Problem: find one of 8 crystals of space group Fd-3m with a longitudinal speed of sound of 8.11 km/s, allowing 0.10 km/s. Calculations use LDA in SIESTA, one candidate at a time. Earlier calculations give the following values of mean nearest-neighbour distance for the candidates.

| candidate | mean nearest-neighbour distance (Å) |
|---|---|
| SnS2 | 2.57 |
| LiGa | 2.63 |
| CsAlO2 | 2.14 |
| RbAlO2 | 2.12 |
| Co3N4 | 1.80 |
| TiO2 | 1.80 |
| Nb | 2.83 |
| TiS2 | 2.39 |

Among crystals of space group Fd-3m, a larger mean nearest-neighbour distance mostly goes with a lower longitudinal speed of sound, according to earlier results. The search uses this rule.

1. We begin with SnS2 and obtain 4.30 km/s.
2. The result is below target, so a smaller mean nearest-neighbour distance is called for. Co3N4 has 1.80 Å and comes out at 8.06 km/s.

The result meets the target of 8.11 km/s, so this is the crystal that was looked for.